Finding the right minimum direct gap among crystals of four elements

This section looks for a crystal among 13 crystals of four elements whose minimum direct gap is 1.797 eV, give or take 0.200 eV. Candidates are calculated one by one with r2SCAN in the unnamed plane-wave code.

The table below summarizes what earlier calculations give for the mean nearest-neighbour distance of each candidate.

| candidate | structure | mean nearest-neighbour distance (Å) |
|---|---|---|
| ZrSnPb2O6 | Pmm2 | 2.105 |
| ZnAlGaO4 | R3m | 1.922 |
| Ca2Hf2S3O3 | Fmm2 | 2.250 |
| Ga2In2AsP3 | R3m | 2.422 |
| Sc2ZrPbO6 | R32 | 2.053 |
| LuScB2O6 | R-3 | 1.538 |
| CaCdC2O6 | R-3 | 1.495 |
| Ca2Zr2S3O3 | Fmm2 | 2.251 |
| Pb6Te3SeS2 | Pmmm | 3.138 |
| Y2ScAlO6 | C2/m | 1.984 |
| Ca2Ti2S3O3 | Fmm2 | 2.116 |
| Ag2BiSbO4 | C2 | 2.062 |
| Ba2HfTiO6 | P4/mmm | 2.177 |

Earlier work on crystals of four elements suggests a helpful rule for them: where the mean nearest-neighbour distance is larger, the minimum direct gap is mostly smaller. This guides the choice. We begin with Y2ScAlO6, whose minimum direct gap comes out as 4.843 eV. The last result is too high, which points to a crystal with a larger mean nearest-neighbour distance. For Ga2In2AsP3, with 2.422 Å, we get 0.887 eV. The last two results, joined by a straight line, suggest a mean nearest-neighbour distance of about 2.321 Å. The closest remaining match is Ca2Zr2S3O3, with 2.251 Å, giving 1.778 eV. This is the crystal we were looking for, so the search stops here.